Using MACE-MPA-0+D3(BJ) in MACE, we calculated the defect formation energy for one candidate at a time in order to find which of 9 oxygen vacancies in crystals that contain oxygen reaches 1.24 eV within 0.10 eV. The table below gives the maximum shift of a host atom of every candidate as known from previous calculations.

```
candidate   crystal structure                                                     defect  max. shift of a host atom (Å)
ZrTi2Pb3O9               Cmm2                 O vacancy (next to 2 Ti), cell of 29 atoms                          0.374
SiO2                 P4_12_12                                O vacancy, cell of 23 atoms                          1.044
MgZn2O3                 P-3m1                 O vacancy (next to 6 Zn), cell of 23 atoms                          0.611
MgO                 rock salt                                O vacancy, cell of 31 atoms                          0.009
Mg4ZnCdO6                  Cm        O vacancy (next to 1 Cd and 3 Mg), cell of 35 atoms                          0.531
K3TaNb2O9                P4mm                  O vacancy (site 5 of 6), cell of 29 atoms                          0.117
LuScTa2O8                  P2  O vacancy (next to 1 Lu, 1 Sc and 1 Ta), cell of 23 atoms                          0.133
Ba3Si6N4O9                 P3                  O vacancy (site 1 of 3), cell of 43 atoms                          0.407
SbOF                     Pnma                                O vacancy, cell of 23 atoms                          0.428
```

Earlier data for oxygen vacancies in crystals that contain oxygen suggest that the maximum shift of a host atom and the defect formation energy vary in opposite directions: where the maximum shift of a host atom is larger, the defect formation energy is mostly lower. The choice of candidates followed this pattern.

The initial candidate was the O vacancy in Mg4ZnCdO6, whose defect formation energy came out at 5.17 eV. Since the value was too high, the O vacancy in SiO2 was calculated next, its maximum shift of a host atom of 1.044 Å being larger. The result was 1.28 eV. This crystal thus satisfies the target of 1.24 eV and concludes the search.